This search looked for a crystal among 13 crystals of space group P-3m1 with a mean nearest-neighbour distance of 2.2348 Å, within 0.0300 Å. The mean nearest-neighbour distance was computed one candidate at a time, with optB88-vdW in VASP.

The known mean atomic mass of the candidates is listed in the next table.

\begin{tabular}{lr}
\hline
candidate & mean atomic mass (u) \\
\hline
LiAg2 & 74.23 \\
ZrHf2C3 & 80.71 \\
LuYN2 & 72.97 \\
K2PtC2 & 59.46 \\
ZnPtSn2 & 124.47 \\
Cs2PtF6 & 63.88 \\
Sn3SeS2 & 83.20 \\
ZrTi2C3 & 37.17 \\
HgPb2SeS2 & 126.35 \\
CdPb2SeS2 & 111.65 \\
AlGaCu2O4 & 35.97 \\
Co2NiSi6 & 38.34 \\
CaAl2Ga2 & 46.70 \\
\hline
\end{tabular}

Among crystals of space group P-3m1, a higher mean atomic mass had mostly come with a larger mean nearest-neighbour distance in earlier results, so this trend was followed when picking candidates.

1. I started with K2PtC2, which gave 2.1011 Å.
2. Because the result was too low, the search turned to a higher mean atomic mass. LiAg2, with a mean atomic mass of 74.23 u, gave 2.7530 Å.
3. A straight line through the last two results put the target at a mean atomic mass of about 62.49 u. Of the remaining candidates, Cs2PtF6 came closest, with 63.88 u, and it gave 2.2259 Å.

Since this was close enough to 2.2348 Å, this crystal was the one looked for and the search ended after three runs.